# Selecting from crystals that contain magnesium by formation energy

This entry identifies which of 14 crystals that contain magnesium has a formation energy of -2.1144 eV/atom, within 0.1000 eV/atom. It calculates the formation energy for one candidate at a time with LDA in Quantum ESPRESSO. The following table gives the volume per atom of each candidate from earlier calculations.

| candidate | structure | volume per atom (Å³) |
|---|---|---|
| Mg4CdCuO6 | P2/m | 9.749 |
| Mg4AsCl5 | P-62m | 23.835 |
| MgTiO3 | R-3 | 9.906 |
| MgSiO3 | R-3 | 8.588 |
| MgZn2Se3 | P3m1 | 22.709 |
| MgTi2O5 | Cmcm | 10.996 |
| CaMgF4 | P4/mmm | 11.089 |
| MgSnN2 | P3m1 | 13.662 |
| MgGeN2 | R3m | 11.644 |
| La2MgGeO6 | R-3 | 11.301 |
| MgZnSe2 | P3m1 | 23.423 |
| MgScAu2 | Heusler | 17.381 |
| MgPb2S3 | P-3m1 | 22.248 |
| MgZn2O3 | P3m1 | 11.393 |

The search relies on a trend from earlier results for crystals that contain magnesium: where the volume per atom is larger, the formation energy is mostly higher as well.

MgSiO3 comes first and gives -3.1574 eV/atom.

That is too low, so the next candidate has a larger volume per atom: MgSnN2, with a volume per atom of 13.662 Å³. It gives -0.5168 eV/atom.

A straight line through the last two results puts the target at a volume per atom of about 10.592 Å³. Among the remaining candidates, MgTi2O5 comes nearest (10.996 Å³) and gives -3.3760 eV/atom.

By a linear estimate, the target corresponds to a volume per atom of about 12.172 Å³. Of the candidates left, MgGeN2 with 11.644 Å³ comes closest and returns -0.6654 eV/atom.

Since the value lies above the target, the search picks CaMgF4, whose volume per atom of 11.089 Å³ is smaller. It gives -3.8958 eV/atom.

Too low. A candidate with a larger volume per atom follows, namely MgZn2O3 at 11.393 Å³, and yields -2.0943 eV/atom.

This matches the target of -2.1144 eV/atom, and the search ends after six runs.